We searched for the share of Se replaced by S that brought the transverse speed of sound of CdSe (zinc blende) to 2.778 km/s, within 0.030 km/s, using Stillinger-Weber calculations performed with LAMMPS. The grid of settings comprised 0, 25, 50, 75 and 100 % only.

At 50 %, the initial calculation yielded 2.600 km/s. A second run was needed to determine the direction, because the value was too low. At 0 % it gave 2.333 km/s.

From the last two points, a linear estimate put the target at roughly 83 %. The closest setting, 75 %, was used next and gave 2.758 km/s. The value was within the tolerance, and the search was complete after three runs.

The table below lists the complete set of runs, ordered as they were carried out.

```
share replaced (%)  transverse speed of sound (km/s)
50                                             2.600
0                                              2.333
75                                             2.758
```